The search looks among 8 crystals that contain niobium for one with an elastic constant C11 of 352 GPa, within 10 GPa. Each candidate is calculated in turn with PET-OMat-S in UPET. The table lists the candidates with their formation energy. The values come from earlier calculations.

<table>
<tr><th>candidate</th><th>structure</th><th>formation energy (eV/atom)</th></tr>
<tr><td>Nb2Co3Ru3</td><td>P-4m2</td><td>-0.1198</td></tr>
<tr><td>TiNb2C</td><td>P6_3/mmc</td><td>-0.2915</td></tr>
<tr><td>Nb3AlCu2</td><td>P4/mmm</td><td>-0.0509</td></tr>
<tr><td>Nb6ZnNi</td><td>Pm-3</td><td>-0.0304</td></tr>
<tr><td>Zr2Nb2CrC5</td><td>R-3m</td><td>-0.5204</td></tr>
<tr><td>HfNb2WN2</td><td>P4mm</td><td>-0.6164</td></tr>
<tr><td>TiNb3C2N2</td><td>R3m</td><td>-0.9184</td></tr>
<tr><td>TiNbVN3</td><td>P3m1</td><td>-1.2339</td></tr>
</table>

For crystals that contain niobium, earlier results link a higher formation energy with a lower elastic constant C11 in most cases. The choice of the next candidate followed this rule.

The first candidate is TiNb3C2N2. Its elastic constant C11 is 471 GPa. The result is above the target. So the next candidate has a higher formation energy: TiNb2C, at -0.2915 eV/atom. It gives 168 GPa. A linear estimate from the last two results gives a formation energy of about -0.6722 eV/atom. The closest remaining crystal is HfNb2WN2, at -0.6164 eV/atom. Its result is 316 GPa. Of the values computed in three runs, the one for HfNb2WN2 (316 GPa) came closest. By those results and the search rule, the wanted crystal should have a formation energy between -0.9184 eV/atom and -0.6164 eV/atom. No untried candidate falls there, so the search ends without a result.